# Target elastic constant C44 within a set of crystals of two elements

Goal: find which of 8 crystals of two elements has an elastic constant C44 of 91.66 GPa, within 3.00 GPa. Candidates are calculated one at a time with PBEsol in the unnamed plane-wave code. Earlier calculations have already provided the volume per atom of every candidate:

```
candidate  structure  volume per atom (Å³)
GaIn       CsCl type                 21.97
Al3Mo4        P6/mmm                 14.67
TaMo2         I4/mmm                 16.01
AlCu8         I4/mmm                 11.61
In2Rh         I4/mcm                 19.54
ZnPd          P4/mmm                 13.70
In3Co       P6_3/mmc                 22.99
NbNi3       P6_3/mmc                 11.89
```

In earlier results for crystals of two elements, the elastic constant C44 is mostly lower where the volume per atom is larger. This is used to pick candidates.

Starting with GaIn, we obtain an elastic constant C44 of 9.11 GPa. The result is below the target, so the next candidate has a smaller volume per atom. NbNi3, at 11.89 Å³, gives 73.29 GPa. Below target. The next candidate, AlCu8, has a smaller volume per atom of 11.61 Å³ and gives 92.09 GPa. That matches the target of 91.66 GPa, so this crystal is the one sought. The search ends after three runs.